The lattice parameter a of PbO2 (rutile) as a function of share of Pb replaced by Hf

This section locates, by SCAN+rVV10 calculations in VASP, the share of Pb replaced by Hf for which the lattice parameter a of PbO2 (rutile) equals 4.836 Å within 0.009 Å. Calculations are available only at 0, 25, 50, 75 and 100 %.

A first run at 0 % returns 4.967 Å. At the extreme setting the first result was too high, which leaves settings on one side only. The next run, at 50 %, gave 4.860 Å. We continue in the same direction to 75 %, since the previous step did not go far enough. This gives 4.838 Å. The target of 4.836 Å is thus met within the tolerance, and the search stops here.